Task: find which of 15 crystals that contain hydrogen has a band gap of 5.1 eV, within 0.2 eV. Band gap calculated one candidate at a time with r2SCAN in VASP. Geometry from a prior relaxation with PBE+D3(BJ). Listed below: candidates and mean atomic mass (known beforehand).

```
candidate,mean atomic mass (u)
MgZnH4O4 (C2/m),15.8
AsTe3H (R-3),91.7
HgH4C4N2Cl2 (C2/m),27.0
MgAl2H8 (P-3m1),7.8
LiP2HO6 (R32),16.6
Mg2H2O3 (P-3m1),14.1
ZnH2O2 (P-3m1),19.9
AsHO3 (R-3),24.8
AuBiH4O4 (P2/m),47.4
AsHSe3 (R-3),62.6
TiH2Br2 (Cmmm),41.9
LiAs2HO6 (R32),25.4
AsHS3 (R-3),34.4
CuBiH4O4 (P2/m),34.1
MgH2O2 (P-3m1),11.7
```

The choice of candidates relies on earlier results for crystals that contain hydrogen, in which a higher mean atomic mass has mostly come with a smaller band gap.

1. The first candidate, AsHSe3, gives 0.0 eV.
2. Below target, so lower mean atomic mass next: MgAl2H8, mean atomic mass 7.8 u, gives 5.2 eV.

This crystal fits. No further candidates checked.